Matching a wanted formation energy within a set of crystals that contain cobalt

Among 13 crystals that contain cobalt, one with a formation energy of 0.5192 eV/atom, within 0.0200 eV/atom, is sought. Calculations with LDA in the unnamed plane-wave code are run one candidate at a time. For each candidate, the known mean atomic mass is shown in the table.

```
candidate              mean atomic mass (u)
Ti2CoCu (P2_1/m)                       54.6
CoAuSn8 (C222)                        120.6
CoIr3C (P4/mmm)                       129.5
CoNiSi (half-Heusler)                  48.6
Co4Ni3Cu (Pmmm)                        59.4
Fe5Co4Pt (P4/mmm)                      71.0
Fe3CoNiPt (P3m1)                       80.0
Co2RuSi6 (P-3m1)                       43.0
MnCoNiPt (Pmmm)                        91.9
CoNi3Si8 (Imma)                        38.3
Ta3Co7Mo3 (R3m)                        95.6
MnCoRhGe (F-43m)                       72.4
BaSr2Co3O6 (C2)                        48.8
```

Among crystals that contain cobalt, a higher mean atomic mass mostly goes with a higher formation energy. This follows from earlier results and guides the search.

1. Fe3CoNiPt is the first candidate. It gives -0.0112 eV/atom.
2. The value falls short of the target. Ta3Co7Mo3, whose mean atomic mass is higher at 95.6 u, is calculated next. It gives -0.2460 eV/atom.
3. The result for Ta3Co7Mo3 moved away from the target, against the rule of thumb. So the mean atomic mass is not all that counts. The search goes on. Since the value is too low, we move to a higher mean atomic mass. The candidate is CoIr3C (129.5 u), which gives 0.5118 eV/atom.

The result is close enough to the target of 0.5192 eV/atom. This crystal is the answer, found after three runs.